Using GPAW at the PBE+D3(BJ) level, we search for the share of Ga replaced by Al at which Ga3In3Se4S2 (Cm) attains an effective hole mass of 0.36 mₑ, to within 0.01 mₑ. No settings other than 0, 33.3, 66.7 and 100 % were included in the calculations.

An initial run at 66.7 % yields 0.31 mₑ. This falls short of the target, and a single run does not indicate the direction of change, so a second run is performed at 0 %, giving 0.20 mₑ. A linear estimate based on the last two runs places the target near 97 %. The closest setting available is 100 %, which yields 0.36 mₑ. This value meets the target within the tolerance, and no further calculations are required.